Which strain along [0001] under uniaxial stress brings ZrPtS4 (P3m1) to the wanted band gap?

We calculate the band gap of ZrPtS4 (P3m1) with LDA in GPAW 26.7.0 at several values of the strain along [0001] under uniaxial stress, and stop when it reaches 0.33 eV within 0.01 eV. We relax the crystal structures with PBE+D3(BJ) before these calculations. We restrict the search to -0.8, 0, +0.8 and +1.6 %, since the setup allows runs at these settings only.

At -0.8 %, the first calculation yields 0.24 eV. At the outermost setting the first run gives a value that is too low. The remaining candidates all lie on one side, and the next run, with 0 %, gives 0.28 eV.

Drawing a straight line through the last two results, we expect the target at about +1.00 %. The closest setting we can use is +0.8 %, which gives 0.33 eV. This falls within the tolerance, which completes the search in three runs.

The following table collects every run from the steps above in the order we carried them out.

| strain (%) | band gap (eV) |
|---|---|
| -0.8 | 0.24 |
| 0 | 0.28 |
| 0.8 | 0.33 |